The search ran over 12 crystals that contain boron, looking for a minimum direct gap of 1.1 eV within 0.1 eV. Candidates were calculated one after another with LDA in CP2K. Before any of this, the crystal structures had been relaxed with PBEsol. The mean atomic mass of every candidate was already known and was listed as follows.

\begin{tabular}{lr}
\hline
candidate & mean atomic mass (u) \\
\hline
GaIn2BN4 (P3m1) & 45.78 \\
Al2Ga2B3As7 (I-4m2) & 53.59 \\
YGa4BN6 (P3m1) & 38.55 \\
Sc2Al3B3N8 (Pm) & 19.71 \\
Y2GaBN4 (P3m1) & 39.30 \\
LaSc3B4O12 (R32) & 25.45 \\
Sc2Al3BN6 (Cm) & 22.14 \\
Al3Ga2BN6 (P31m) & 26.27 \\
AlBN2 (P-4m2) & 16.45 \\
AlIn2B3N6 (P31m) & 31.09 \\
Al3In2BN6 (Cm) & 33.79 \\
Y3Sc2B3N8 (Pm) & 31.32 \\
\hline
\end{tabular}

Among crystals that contain boron, earlier results showed a higher mean atomic mass mostly going with a smaller minimum direct gap, and that guided which candidate we picked.

First up was Sc2Al3BN6. Its minimum direct gap was 3.0 eV. With the result above the target, we chose YGa4BN6, which had a higher mean atomic mass at 38.55 u, and got 1.8 eV. We drew a straight line through the last two points, which hit the target at a mean atomic mass of about 48.12 u. The closest remaining candidate was GaIn2BN4 (45.78 u), and it came out at 0.5 eV. From the last two results, a straight line gave about 42.44 u as the mean atomic mass to aim for. Among the remaining crystals Y2GaBN4 was closest, at 39.30 u, and it gave 1.2 eV. That matched the target of 1.1 eV, and the search ended after four runs.